The search covers 10 crystals that contain phosphorus, looking for a band gap of 2.978 eV with a tolerance of 0.080 eV. Each candidate is calculated separately with mBJ in VASP. The crystal structures had been relaxed beforehand with r2SCAN.

Known values of mean atomic mass for the candidates are as follows.

<table>
<tr><th>candidate</th><th>structure</th><th>mean atomic mass (u)</th></tr>
<tr><td>Al4Ga2As3P3</td><td>Pm</td><td>47.09</td></tr>
<tr><td>InPO4</td><td>Cmmm</td><td>34.96</td></tr>
<tr><td>Al2In4AsPN4</td><td>Cm</td><td>56.26</td></tr>
<tr><td>GaIn5As3P3</td><td>Cm</td><td>80.13</td></tr>
<tr><td>Al8In2Sb5P5</td><td>Cm</td><td>60.46</td></tr>
<tr><td>In2SbP</td><td>P3m1</td><td>95.59</td></tr>
<tr><td>AlIn3As2P2</td><td>Cmm2</td><td>72.90</td></tr>
<tr><td>InCdPS</td><td>R3m</td><td>72.57</td></tr>
<tr><td>GaInP2</td><td>P3m1</td><td>61.62</td></tr>
<tr><td>Al6Sb2As3P</td><td>Pm</td><td>55.10</td></tr>
</table>

For crystals that contain phosphorus, earlier results link a higher mean atomic mass with a smaller band gap in most cases, which indicates where to look next.

1. GaIn5As3P3 comes first and gives 1.102 eV.
2. This is too low, so a crystal with a lower mean atomic mass is next: Al4Ga2As3P3, with 47.09 u. It gives 2.033 eV.
3. The value is too low, which points to a lower mean atomic mass. The next candidate, InPO4 at 34.96 u, gives 3.017 eV.

This crystal meets the target of 2.978 eV, so the search ends after three runs.